You wanted to know at which biaxial strain in the (010) plane ZnBeTeSe (Pmm2) has a density of 5.157 g/cm³, to within 0.010 g/cm³. I ran r2SCAN in the unnamed code at several settings to find out. The setup allows runs at -3, -2, -1 and 0 %, but not at any other setting.

First I tried -2 % and got 5.295 g/cm³. With the current value too high, and given that stretching a crystal usually lowers its density, the sensible next step was 0 %. It produced 5.151 g/cm³. Since that falls inside the tolerance, no further runs were needed. In total it took two runs.